# Adjusting pressure to reach a target minimum direct gap in CaMg2Bi2 (P-3m1)

The aim is to find the pressure that brings the minimum direct gap of CaMg2Bi2 (P-3m1) to 0.68 eV, to within 0.02 eV. Each run is a calculation with PBEsol in ABINIT. Calculations are available only at 0, 1, 2 and 4 GPa.

A first run at 0 GPa yields 0.49 eV.
The search began at the end of the range of settings, where the result came out too low. This leaves settings on one side only. With 1 GPa the calculation gives 0.59 eV.
Drawing a straight line through the last two results puts the target near 1.9 GPa. The run is made at 2 GPa, the nearest available setting, and gives 0.67 eV.
That is close enough to the target of 0.68 eV, and the search stops here.